At which strain along [100] under uniaxial stress does the mean nearest-neighbour distance of SiGe (Cm) reach 2.358 Å, to within 0.001 Å? Calculations with LDA in GPAW answer the question. The available runs cover -3, -1.5, 0, +1.5 and +3 % and nothing in between.

The first run, at +1.5 %, gives 2.370 Å. So far the result is too high, and stretching a crystal usually moves its atoms apart. That points the search toward -1.5 %, where the value becomes 2.358 Å. This lies close enough to the target to end the search.